# Tuning the lattice parameter a of BaAg2GeS4 (I-42m) through the share of S replaced by Se

To find the share of S replaced by Se that gives BaAg2GeS4 (I-42m) a lattice parameter a of 6.8701 Å (within 0.0200 Å), I ran SevenNet with SevenNet-l3i5 at several settings. We can only run it at 0, 25, 50, 75 and 100 %.

I started at 50 %. That gave 7.0275 Å. That was above the target, and one run can't show the direction. A second run at 100 % gave 7.1867 Å.

A straight line through the last two runs reaches the target at about 1 %. The nearest available setting is 0 %. It gave 6.8575 Å. This lies within the tolerance of the target. The search took three runs.